Our goal is a bulk modulus of 288 GPa, within 9 GPa, among 9 crystals of the Cu3Au type. We run LDA in SIESTA on one candidate at a time. For each candidate, the formation energy is known from previous calculations:

```
candidate  formation energy (eV/atom)
Fe3Sn                          0.1512
Au3Sn                         -0.0259
FeNi3                         -0.0684
Mg3Sb                         -0.2205
ZnAu3                         -0.1378
Ru3Ge                          0.2547
MgAu3                         -0.4190
Mg3Sn                         -0.1870
NiPt3                         -0.0541
```

For crystals of the Cu3Au type, earlier results suggest that the formation energy and the bulk modulus rise together: a higher formation energy mostly means a higher bulk modulus. The choice of candidate follows this rule.

Our first candidate, FeNi3, gives a bulk modulus of 269 GPa. To bring the result up, we choose Au3Sn, whose formation energy of -0.0259 eV/atom is higher. Its result is 148 GPa. The result for Au3Sn breaks the rule of thumb, a reminder that the formation energy is not the only factor. The search continues. We are below the target. The next crystal, Ru3Ge, has a higher formation energy (0.2547 eV/atom) and gives 289 GPa. This is the one we were looking for, found after three runs.